Finding the share of V replaced by Hf at which TiV3Mo8 (P-4m2) reaches a target density of states near the Fermi level

At what share of V replaced by Hf is the density of states near the Fermi level of TiV3Mo8 (P-4m2) equal to 0.649 states/eV per atom, within 0.030 states/eV per atom? We answer with vdW-DF runs in SIESTA 5.4.2. The structures had been relaxed beforehand with a different method, r2SCAN. The available settings are limited to 0, 33.3, 66.7 and 100 %.

At 66.7 %, the first run gives 0.780 states/eV per atom. The value is above the target, but one point gives no direction. A second run at 0 % gives 1.149 states/eV per atom. Drawing a straight line through the last two points puts the target near 90 %. We run the nearest setting, 100 %, and get 0.646 states/eV per atom. The result meets the target 0.649 states/eV per atom within the tolerance, so no further run is needed.

The runs are listed below in the order in which they were made.

| share replaced (%) | DOS within 0.4 eV of the Fermi level (states/eV per atom) |
|---|---|
| 66.7 | 0.780 |
| 0 | 1.149 |
| 100 | 0.646 |